Calculations with PBEsol in the unnamed code are used to find the pressure at which the electron mean free path at 300 K of MoSi2 (I4/mmm) equals 39.2 nm to within 0.3 nm. Runs can only be made at the following settings: 0, 3, 6, 9 and 12 GPa.

Starting at 0 GPa, the result is 37.9 nm. With 6 GPa, the next run gives 40.7 nm. This follows from the first run, which used the outermost setting and returned a value that was too low, so only one side of the range was left to search. By a linear estimate the target lies at about 2.8 GPa. The nearest setting, 3 GPa, is run next and gives 39.3 nm. That meets the target of 39.2 nm within the set tolerance, so no further runs are needed.